Question: at which biaxial strain in the (100) plane does the minimum direct gap of AlGaInP3 (Cm) reach 2.05 eV, within 0.01 eV? Answered by calculations with HSE06@PBE in GPAW 26.7.0. All structures had been relaxed with PBE prior to the calculations. Available settings for the runs: -0.75, 0, +0.75 and +1.5 %. No other values can be run.

The first calculation, at +0.75 %, yields 2.19 eV. With the value too high and only one run so far, the next run is at 0 %. It gives 2.25 eV.

The value moved away from the target, so the next run is at +1.5 %, on the opposite side. It gives 2.05 eV. That meets the target 2.05 eV within tolerance. Search stopped after three runs.